We seek a crystal among 14 crystals of space group P4mm with a formation energy of −2.51 eV/atom, within 0.10 eV/atom. The formation energy is computed for one candidate at a time. The calculations use r2SCAN+rVV10 in VASP.

From earlier calculations we have the following mean nearest-neighbour distances.

```
candidate	mean nearest-neighbour distance (Å)
GaAuO2	2.121
GeSnCl2O2	2.383
LiTiO3	1.918
Ge3Sn5O8	2.139
CdGeO2	2.067
Nb2W2CN	2.175
CdPbSe2	2.774
Cu2Ag2TeSe	2.673
LiNbS3	2.341
Ca2GeSnF8	2.160
ZnCdPb2O4	2.179
CdGeSe2	2.728
MgSn5O6	2.154
MgSn5S6	2.645
```

For crystals of space group P4mm, mean nearest-neighbour distances and formation energies mostly rise together in earlier results. So a larger mean nearest-neighbour distance points to a higher formation energy. The choice follows this rule. The first candidate is Cu2Ag2TeSe. Its formation energy comes out as −0.05 eV/atom. This is too high. So a crystal with a smaller mean nearest-neighbour distance comes next. That is LiTiO3, with a mean nearest-neighbour distance of 1.918 Å. It gives −2.47 eV/atom. This matches the target of −2.51 eV/atom. The crystal sought is found after two runs.